**Adjusting pressure to set the lattice parameter a of SnS2 (P6_3mc)**

Calculations with r2SCAN+D3(BJ) in VASP were used to find the pressure that brings the lattice parameter a of SnS2 (P6_3mc) to 3.596 Å within 0.004 Å. Within this data set, the setting takes the values 0, 2, 4, 6 and 8 GPa only.

The search starts at 2 GPa, with a result of 3.632 Å. Because pressure usually shortens the lattice parameters and the present value is too high, setting 4 GPa was taken next. It gave 3.609 Å.

A straight line through the last two runs reaches the target at about 5.1 GPa. The nearest available setting is 6 GPa, which gives 3.588 Å. The target of 3.596 Å lies between the results for the neighbouring settings 4 GPa and 6 GPa, but neither is within the tolerance. The closest is 6 GPa, with 3.588 Å. Linear interpolation between the two results reaches the target at about 5.2 GPa.